## A target maximum zone-centre phonon frequency without LO shift among crystals of two elements

The target is a maximum zone-centre phonon frequency without LO shift of 218.9 cm⁻¹, with a tolerance of 30.0 cm⁻¹. There are 13 crystals of two elements to choose from. Each maximum zone-centre phonon frequency without LO shift comes from a rev-vdW-DF2 calculation in VASP.

The table below lists the mean nearest-neighbour distance of each candidate. These values come from earlier calculations.

| candidate | structure | mean nearest-neighbour distance (Å) |
|---|---|---|
| CuO2 | R-3m | 1.940 |
| Sb4Se3 | R-3m | 2.886 |
| NiPd3 | Cu3Au type | 2.704 |
| GeC | P6_3/mmc | 1.867 |
| Al3Mo | I4/mmm | 2.682 |
| GaN | P-6m2 | 1.858 |
| WO2 | P6_3/mmc | 2.051 |
| BSb | P-6m2 | 2.157 |
| SiC | P6_3/mmc | 1.788 |
| SnC | P6_3/mmc | 2.074 |
| ReTe2 | P6_3/mmc | 2.702 |
| HgCl | I4/mmm | 2.478 |
| Cd2Pd | I4/mmm | 2.812 |

Earlier results for crystals of two elements show a trend. Those with a larger mean nearest-neighbour distance mostly have a lower maximum zone-centre phonon frequency without LO shift. This trend guides the choice of candidates.

The search starts with WO2. The result is 709.4 cm⁻¹.

This lies above the target. Next is NiPd3, whose mean nearest-neighbour distance is larger, at 2.704 Å. Its result is 233.8 cm⁻¹.

This crystal meets the target. No further candidates were checked.